The substitution energy of aluminium-doped crystals: a targeted search

Calculations with PET-OMat-S in UPET are used to identify which of 12 aluminium-doped crystals has a substitution energy of -0.558 eV, within 0.100 eV. The candidates are treated one at a time. For each candidate, the change in volume per atom has been obtained in earlier calculations. These values are as follows.

```json
[
  {"candidate": "Ga2In3N5", "crystal structure": "Cm", "defect": "Al-doped, cell of 30 atoms", "change in volume (%)": -2.75},
  {"candidate": "Ge2Sn", "crystal structure": "P-3m1", "defect": "Al-doped, cell of 24 atoms", "change in volume (%)": -2.33},
  {"candidate": "YB6", "crystal structure": "Pm-3m", "defect": "Al-doped, cell of 28 atoms", "change in volume (%)": 7.10},
  {"candidate": "MnCo2Ge", "crystal structure": "Heusler", "defect": "Al-doped, cell of 32 atoms", "change in volume (%)": -0.29},
  {"candidate": "Si7Ge6Sn", "crystal structure": "R3m", "defect": "Al-doped, cell of 42 atoms", "change in volume (%)": 0.48},
  {"candidate": "Mn2HgSn", "crystal structure": "Pmmm", "defect": "Al-doped, cell of 32 atoms", "change in volume (%)": -2.21},
  {"candidate": "Zr2Si", "crystal structure": "I4/mcm", "defect": "Al-doped, cell of 24 atoms", "change in volume (%)": 0.88},
  {"candidate": "Zn2HgS3", "crystal structure": "P6_3mc", "defect": "Al-doped, cell of 36 atoms", "change in volume (%)": -1.49},
  {"candidate": "NiSi2", "crystal structure": "fluorite", "defect": "Al-doped, cell of 24 atoms", "change in volume (%)": 0.26},
  {"candidate": "Ga2S3", "crystal structure": "Cc", "defect": "Al-doped, cell of 40 atoms", "change in volume (%)": -0.08},
  {"candidate": "NbSi3C4", "crystal structure": "P3m1", "defect": "Al-doped, cell of 32 atoms", "change in volume (%)": 1.22},
  {"candidate": "CaZn2Sb2", "crystal structure": "P-3m1", "defect": "Al-doped, cell of 30 atoms", "change in volume (%)": 0.48}
]
```

Within aluminium-doped crystals, earlier results show a higher substitution energy mostly accompanying a larger change in volume per atom, which guides the selection.

1. The search begins with Al-doped Si7Ge6Sn, which gives 0.117 eV.
2. The result lies above the target. Moving to a smaller change in volume per atom, the next candidate is Al-doped MnCo2Ge, at -0.29 %, and it gives -0.617 eV.

This identifies the crystal sought, after two runs.